The question was which of 9 crystals of the Cu3Au type had an elastic constant C44 of 32 GPa, within 2 GPa. We calculated the elastic constant C44 one candidate at a time, with rev-vdW-DF2 in CP2K.

Earlier work had computed the mean nearest-neighbour distance for all candidates. The values follow.

| candidate | mean nearest-neighbour distance (Å) |
|---|---|
| LaPd3 | 2.988 |
| LuMg3 | 3.254 |
| Pd3Sn | 2.864 |
| LuIn3 | 3.238 |
| LuAl3 | 2.950 |
| Cu3Pt | 2.635 |
| LuPd3 | 2.866 |
| LuGa3 | 2.960 |
| GaIr3 | 2.733 |

The choice followed earlier results for crystals of the Cu3Au type. In these, the elastic constant C44 was mostly lower where the mean nearest-neighbour distance was larger.

A first calculation on Pd3Sn gave an elastic constant C44 of 67 GPa. Too high. The next candidate needed a larger mean nearest-neighbour distance. LuIn3 had 3.238 Å and gave 27 GPa. Below the target. A crystal with a smaller mean nearest-neighbour distance was needed. We took LaPd3 (2.988 Å), which gave 55 GPa. The search ended without a match. The results so far and the search rule put the wanted mean nearest-neighbour distance between 2.988 Å and 3.238 Å. No untried candidate lay in that range. The closest result was that of LuIn3, at 27 GPa.